### Which of the fluorine-doped crystals has the wanted change in volume per atom

The aim is to find, among 10 fluorine-doped crystals, one with a change in volume per atom of −0.43 %, within 0.08 %. Candidates are calculated one at a time with r2SCAN+D3(BJ) in the unnamed plane-wave code. Each candidate's distance to the site's neighbours, known from earlier calculations, is given in the following table.

```
candidate,crystal structure,defect,mean distance to neighbours (Å)
SrTiO3,I4/mcm,"F-doped, cell of 40 atoms",2.10
Ba2ZrTiO6,Fm-3m,"F-doped, cell of 40 atoms",2.16
CaCu2O3,Pmmn,"F-doped, cell of 48 atoms",1.99
NaLiNb2O6,R3,"F-doped, cell of 40 atoms",2.23
Sr2ZrHfO6,I4/m,"F-doped, cell of 30 atoms",2.22
ReW3SeS7,P3m1,"F-doped, cell of 36 atoms",2.28
K2TaSbO6,Fm-3m,"F-doped, cell of 40 atoms",2.12
TaS2,R-3m,"F-doped, cell of 24 atoms",2.34
K3Ta2NbO9,P4/mmm,"F-doped, cell of 60 atoms",2.18
SnO,P4/nmm,"F-doped, cell of 32 atoms",2.37
```

Among fluorine-doped crystals, a larger distance to the site's neighbours has mostly gone with a smaller change in volume per atom in earlier results. The search uses this as a guide. Starting with F-doped CaCu2O3, the change in volume per atom comes out as −0.06 %. Since the result is too high, F-doped SrTiO3 is chosen for its larger distance to the site's neighbours (2.10 Å). It gives 0.65 %. Contrary to the rule of thumb, the value for F-doped SrTiO3 is further from the target, so more than distance to the site's neighbours matters. The search proceeds. Since the result is too high, F-doped Sr2ZrHfO6 is chosen for its larger distance to the site's neighbours (2.22 Å). It gives 0.88 %. F-doped Sr2ZrHfO6 moved the result away from the target. Distance to the site's neighbours is evidently not the only factor, and the search continues. F-doped TaS2 follows, as its distance to the site's neighbours of 2.34 Å is larger and the last result was too high. The result is −0.41 %. At −0.41 %, F-doped TaS2 meets the target. In total, four runs were made.